At what thickness of a film with (111) faces does the mean nearest-neighbour distance of Au (fcc) come to 2.7706 Å, within 0.0020 Å? To find out, we ran EAM calculations in LAMMPS at several settings. Runs are only possible at the following settings: 7.1, 9.5, 11.8 and 14.2 Å.

At 9.5 Å, the first calculation yields 2.7796 Å. Because the result is too high and the trend is not yet known, a second calculation follows at 7.1 Å, with 2.7705 Å. With that, the result sits within the tolerance of the target, and the search closes after two runs.